Our task is to find, among 10 crystals of space group P6_3/mmc that contain carbon, a crystal whose mean nearest-neighbour distance is 2.251 Å, within 0.010 Å. We use r2SCAN in the unnamed plane-wave code and calculate one candidate after another. The mean atomic mass is already known for every candidate. Here it is:

| candidate | mean atomic mass (u) |
|---|---|
| Ir2CS | 107 |
| Ti3AlC2 | 32 |
| Hf2Al3C4 | 54 |
| Ti2Al3C4 | 25 |
| Zr4SiC3 | 54 |
| GaMo2C | 68 |
| TiAlMo2C2 | 48 |
| Zr2SnC | 78 |
| V2SnC | 58 |
| Zr2Al3C4 | 35 |

For crystals of space group P6_3/mmc that contain carbon, a higher mean atomic mass mostly goes with a larger mean nearest-neighbour distance, as earlier results show. That helps us decide which candidate to try. The first candidate is GaMo2C, which gives 2.273 Å. To bring the value down, we go to a crystal with a lower mean atomic mass: Hf2Al3C4, at 54 u. This gives 2.095 Å. A linear estimate based on the last two results points to a mean atomic mass of about 66 u. We pick V2SnC, whose mean atomic mass of 58 u is nearest among the remaining crystals, and get 2.251 Å. That is the crystal we wanted. The search ends here.